**Selecting from crystals of four elements by their formation energy**

Which of 11 crystals of four elements has a formation energy of -0.4988 eV/atom, within 0.1000 eV/atom? We calculate the formation energy for one candidate at a time with r2SCAN in VASP.

The table below gives the mean nearest-neighbour distance for each candidate, as obtained in earlier calculations.

\begin{tabular}{lr}
\hline
candidate & mean nearest-neighbour distance (Å) \\
\hline
NbAl5AgW2 (Fmm2) & 2.6244 \\
Hg5TeSe3S (Imm2) & 2.6738 \\
BaNbNO2 (P4mm) & 2.1052 \\
Ba2HI2F (P-4m2) & 2.9955 \\
Al5InP2N4 (P3m1) & 1.9932 \\
HfAl2PbO6 (P4/mmm) & 1.9787 \\
Ti6Nb2Si7Ge (Pmmm) & 2.5957 \\
Ca3HfMoO7 (I4mm) & 2.1028 \\
CaHf2PbO6 (I-42m) & 2.1653 \\
Co2AgPd2Si5 (P4mm) & 2.4958 \\
SrLaAlO4 (I4mm) & 2.0883 \\
\hline
\end{tabular}

Previous results for crystals of four elements point to a simple trend, in which those with a larger mean nearest-neighbour distance mostly also have a higher formation energy. The choice of candidates follows this trend.

We start with HfAl2PbO6, which gives -2.7950 eV/atom. Too low, so we move to a larger mean nearest-neighbour distance and try Ti6Nb2Si7Ge (2.5957 Å). Its result is -0.4617 eV/atom. So this is the crystal in question, and no further candidates need to be checked.